**Which of the crystals of space group C2 has the wanted mean nearest-neighbour distance**

Goal: a mean nearest-neighbour distance of 1.655 Å, with a tolerance of 0.030 Å. Candidates: 8 crystals of space group C2. Method: LDA in GPAW 26.7.0, one crystal per run.

Already at hand is the mean atomic mass of every candidate:

| candidate | mean atomic mass (u) |
|---|---|
| In2Ag2Se3S | 89.29 |
| Nb3AsP2 | 69.26 |
| LaYTa2O8 | 59.81 |
| Cu2BrN | 55.25 |
| In3As2P | 87.55 |
| Si2GeO6 | 24.98 |
| ZrSi2O6 | 27.04 |
| Al8Cu3Rh | 42.45 |

Among crystals of space group C2, those with a higher mean atomic mass mostly have a larger mean nearest-neighbour distance, according to earlier results. The choice follows that.

Starting with Al8Cu3Rh gives 2.474 Å. The last result is above the target, so the search moves to a lower mean atomic mass. Si2GeO6, with 24.98 u, gives 1.638 Å. That matches 1.655 Å within the tolerance, so this is the crystal.